The task is to find a crystal with a transverse speed of sound of 3.407 km/s, within 0.100 km/s, among 13 crystals of space group Cmmm. The transverse speed of sound of each candidate is computed separately with PET-MAD-S 1.6 in UPET.

The candidates and their known mean atomic masses:

\begin{tabular}{lr}
\hline
candidate & mean atomic mass (u) \\
\hline
Ag9AuBi2 & 132.1 \\
ZrHf3N4 & 85.3 \\
Al2CuRu & 54.6 \\
Si4CN3 & 20.8 \\
La3Pb7 & 186.7 \\
TiAl5Ru6 & 65.8 \\
TiWO4 & 49.3 \\
NaAsF4 & 29.0 \\
In2Ag9Au & 116.5 \\
TiAl6W & 49.2 \\
WMoSi4 & 65.4 \\
HfTa2NbN4 & 86.2 \\
Ti2TaNbN4 & 53.2 \\
\hline
\end{tabular}

Earlier results for crystals of space group Cmmm show that those with a higher mean atomic mass mostly have a lower transverse speed of sound. This guides the choice of the next candidate.

Start with In2Ag9Au. The result is 1.524 km/s. This is too low, so a crystal with a lower mean atomic mass is tried next: TiWO4, whose mean atomic mass is 49.3 u. It gives 3.428 km/s. The condition is satisfied, and the search is complete after two runs.